Here the task is to tune the share of As replaced by P until the lattice parameter c of PdAs2 (C2/c) is 6.08 Å, within 0.02 Å. The runs are done with LDA in the unnamed code. Keep in mind that runs exist for 0, 25, 50, 75 and 100 % only.

Starting at 100 %, we obtain 5.82 Å. Our first run sat at the end of the range of settings, and its value came out too low. Only settings on one side remain, so we try 50 % next, which gives 5.98 Å. Drawing a straight line through the last two results, we expect the target at about 19 %. We run at the closest available setting, 25 %, and get 6.07 Å. This lies within the tolerance of the target, so no further runs are needed.